# Finding the pressure at which TiCrAlC (P3m1) reaches a target density

The aim is to find the pressure at which TiCrAlC (P3m1) has a density of 4.831 g/cm³, within 0.008 g/cm³. Each run is a PBEsol calculation in VASP 6.6.1. The choice of setting is restricted to 0, 2, 4 and 6 GPa.

A first calculation at 0 GPa yields 4.776 g/cm³.

Value too low. The correction follows from the fact that pressure raises the density, so 2 GPa is run next and gives 4.831 g/cm³. With 4.831 g/cm³ at 2 GPa, the target is met after two runs.